Finding the pressure that gives NbWMo (P3m1) a chosen density

The density of NbWMo (P3m1) is to be brought to 12.929 g/cm³, within 0.010 g/cm³, by a suitable choice of pressure. The calculations use PBEsol in VASP. Runs are possible at 0, 2, 4 and 6 GPa, and not at any setting in between.

A first run is made at 4 GPa. It gives 13.021 g/cm³.
Here the value is too high, and pressure raises the density. This points to 2 GPa as the next setting, which yields 12.927 g/cm³.
This is close enough to the target to fall within the tolerance, and the search finishes with two runs.
By interpolation between the runs, the setting for exactly 12.929 g/cm³ is about 2.04 GPa.